**Finding a target formation energy among crystals that contain terbium**

Using PBE+U in VASP, we calculate the formation energy of candidates from a set of 11 crystals that contain terbium, one at a time, until one lies within 0.10 eV/atom of -2.54 eV/atom. Earlier calculations give the volume per atom for each of the candidates, as listed below.

\begin{tabular}{lr}
\hline
candidate & volume per atom (Å³) \\
\hline
Gd3Tb2Hg3 (P6\_3/mcm) & 29.0 \\
GdTbCd8Pd2 (Cmmm) & 22.6 \\
GdTbPt2Si4 (Immm) & 18.3 \\
TbV7O12 (C2/m) & 10.9 \\
GdTbP2O8 (I-4m2) & 12.6 \\
Gd2Tb3Pt3 (P6\_3/mcm) & 24.6 \\
TbFe3B4O12 (C2) & 10.3 \\
Tb2Mn2O7 (Fd-3m) & 11.6 \\
Gd4TbAg2Sb (I4/mcm) & 27.8 \\
TbMn4Co3O12 (Im-3) & 10.3 \\
TbFe2SnO6 (Amm2) & 13.3 \\
\hline
\end{tabular}

We can use a trend from earlier results here. For crystals that contain terbium, those with a larger volume per atom mostly also have a higher formation energy. The search begins with TbFe2SnO6. Its formation energy is -2.15 eV/atom. That is too high, so we move to a crystal with a smaller volume per atom: TbV7O12, at 10.9 Å³. It gives -2.59 eV/atom. This is the one we were looking for, found after two runs.